To find the pressure that brings the lattice parameter a of NaHF2 (R-3m) to 3.406 Å (within 0.010 Å), I ran a series of PBEsol calculations with SIESTA. For this one, runs can be done at 0, 2, 4 and 6 GPa and nowhere in between.

At 0 GPa the result is 3.503 Å. At this point the result is too high. The physics helps here: pressure usually shortens the lattice parameters. So 4 GPa is the sensible next step, and it returns 3.324 Å. The linear estimate through the last two runs is about 2.2 GPa. Running the nearest setting, 2 GPa, gives 3.405 Å. That is within the tolerance, so the search stops here.